Target minimum direct gap of LiAg3Cl4 (C2/m): search over biaxial strain in the (001) plane

Calculations with PBE+D3(BJ) in VASP were used to determine the biaxial strain in the (001) plane at which the minimum direct gap of LiAg3Cl4 (C2/m) reaches 1.55 eV, within 0.01 eV. Prior to these calculations, all structures were relaxed with PBE. No settings other than -1.5, 0, +1.5 and +3 % were considered in the calculations.

At +1.5 %, the first run yields 1.43 eV. The value is too low. Since one run does not show which way to go, a second run is made at 0 %. It gives 1.49 eV. The target is estimated at about -1.5 % by a straight line through the two latest runs. The nearest setting that can be used is -1.5 %, and it gives 1.55 eV. The deviation from the target is within the tolerance. The search was therefore closed.